The target is a lattice parameter a of 4.71 Å (within 0.01 Å) for BeS (zinc blende). Calculations with PET-OMAD-S in UPET 0.3.1 locate the required pressure. We considered exclusively the values 0, 3, 6, 9 and 12 GPa.

A first calculation at 3 GPa returns 4.79 Å.

Because pressure usually shortens the lattice parameters, a result that is too high points to 9 GPa as the next setting. This run gives 4.71 Å.

This value is within the tolerance, and the search stops here after two runs.